Finding the biaxial strain in the (001) plane that gives Pb2SeS (P4/mmm) its wanted in-plane stress

For Pb2SeS (P4/mmm), we search for the biaxial strain in the (001) plane that brings the in-plane stress to −1.0 GPa, within 0.2 GPa. Each run uses r2SCAN in GPAW. Only the settings -1.5, -0.75, +0.75 and +1.5 % are available for a run, and the search stays within them.

A first run at +0.75 % returns 1.0 GPa. The current result is too high. Since more stretching needs more tensile stress, the next run moves to −1.5 %, which gives −2.4 GPa. A linear estimate from the last two runs puts the target near −0.57 %. We run the nearest available setting, −0.75 %, and obtain −1.1 GPa. With this value inside the tolerance, no further run is needed.